Calculations with PBE in VASP are used to find a suitable pressure for TeSe5 (C2). The target is a lattice parameter a of 7.5271 Å. The tolerance is 0.1000 Å. The available settings are limited to 0, 1.5, 3 and 4.5 GPa.

The starting setting is 1.5 GPa. The calculated value there is 7.2888 Å.

The value so far is too low. Since pressure usually shortens the lattice parameters, the next setting is taken from the side this points to. That setting is 0 GPa. It gives 7.8346 Å.

No available setting meets the tolerance. The neighbouring settings 0 GPa and 1.5 GPa give results on either side of 7.5271 Å. Of the two, 1.5 GPa comes closest, with 7.2888 Å. Linear interpolation places the target near 0.8 GPa.